The task is to find the biaxial strain in the (0001) plane at which Al3AsP2 (P3m1) has a density of 2.793 g/cm³, to within 0.006 g/cm³. Calculations with GFN1-xTB, performed in tblite, provide the answer. Calculations can be carried out only at the following settings: 0, +0.8, +1.6 and +2.4 %.

Starting at 0 %, the value comes out as 2.810 g/cm³. Because the current value is too high and stretching a crystal usually lowers its density, the setting is moved accordingly. The run at +0.8 % gives 2.778 g/cm³. Since 0 % and +0.8 % are neighbouring settings whose results bracket the target of 2.793 g/cm³, and neither result is within the tolerance, no available setting satisfies the condition. The nearest result is 2.778 g/cm³, obtained with +0.8 %. By linear interpolation the target corresponds to about +0.42 %.